## Locating the biaxial strain in the (0001) plane at which NiIBr (R3m) attains a required volume per atom

The aim here is to find the biaxial strain in the (0001) plane for which NiIBr (R3m) has a volume per atom of 24.784 Å³, to within 0.070 Å³. Calculations were carried out with VASP at the rev-vdW-DF2 level. Runs are available at -2, -1, 0, +1 and +2 % and at no other settings.

The first run, at 0 %, gives 25.452 Å³. The value obtained so far is too high. Since stretching a crystal usually gives it more volume, the next run was made at −1 %, which gives 25.116 Å³. The last two values, joined by a straight line, point to about −2.0 %. Since −2 % is the closest available setting, it was used next and gives 24.780 Å³. With the target of 24.784 Å³ now matched within the tolerance, the search ends after three runs.